Finding the share of Te replaced by S at which WMoTe3Se (P3m1) reaches a wanted mean nearest-neighbour distance

For WMoTe3Se (P3m1), we ask which share of Te replaced by S gives a mean nearest-neighbour distance of 2.483 Å, with a tolerance of 0.010 Å, and answer it with r2SCAN+rVV10 runs in VASP 6.6.1. Runs can be performed at 0, 33.3, 66.7 and 100 %, but not at any intermediate setting.

Starting at 100 %, we obtain 2.429 Å. Our first choice was an extreme setting, and its result was too low. All remaining candidates therefore lie on one side, and 66.7 % comes next, with a result of 2.488 Å. This lies within the tolerance, which completes the search. Between the calculated points, a value of exactly 2.483 Å corresponds to about 69.5 %.